Selection by maximum zone-centre phonon frequency without LO shift from crystals of four elements

Candidates are taken from 12 crystals of four elements and calculated one by one with SevenNet 0.13.0 at the SevenNet-l3i5+D3(BJ) level, until one has a maximum zone-centre phonon frequency without LO shift within 20.0 cm⁻¹ of 705.1 cm⁻¹. Values of the mean nearest-neighbour distance, known from earlier calculations, are:

<table>
<tr><th>candidate</th><th>mean nearest-neighbour distance (Å)</th></tr>
<tr><td>K2Na2GeSe4 (Fddd)</td><td>2.68</td></tr>
<tr><td>LaScAl2O6 (I-42m)</td><td>1.98</td></tr>
<tr><td>W3MoSe2S6 (Cm)</td><td>2.42</td></tr>
<tr><td>BaGe2SnO7 (Imma)</td><td>1.99</td></tr>
<tr><td>YTaIBr7 (P1)</td><td>2.58</td></tr>
<tr><td>K4TaSbO6 (P3)</td><td>2.19</td></tr>
<tr><td>LiYI2F2 (R3m)</td><td>2.50</td></tr>
<tr><td>BaCaSn2O6 (P4/mmm)</td><td>2.21</td></tr>
<tr><td>Ti2SnPb3O9 (Cm)</td><td>2.05</td></tr>
<tr><td>KLaZr2O6 (Amm2)</td><td>2.19</td></tr>
<tr><td>Mg2TiGeO6 (Cc)</td><td>1.82</td></tr>
<tr><td>Ca2TiSiO6 (P4/mmm)</td><td>1.97</td></tr>
</table>

For crystals of four elements, earlier results indicate that the maximum zone-centre phonon frequency without LO shift is mostly lower where the mean nearest-neighbour distance is larger. Candidates are selected accordingly.

K4TaSbO6 is calculated first. Result: 785.8 cm⁻¹.

Above target. A candidate with a larger mean nearest-neighbour distance is taken: W3MoSe2S6, mean nearest-neighbour distance = 2.42 Å, giving 424.9 cm⁻¹.

Linear estimate from the last two results: mean nearest-neighbour distance ≈ 2.24 Å. Nearest remaining candidate: BaCaSn2O6 (2.21 Å), result 776.7 cm⁻¹.

The search ended without a match. Based on the results so far and the rule that guided the search, the wanted crystal should have a mean nearest-neighbour distance between 2.21 Å and 2.42 Å. None of the untried candidates lies in that range. The closest result was that of BaCaSn2O6, at 776.7 cm⁻¹.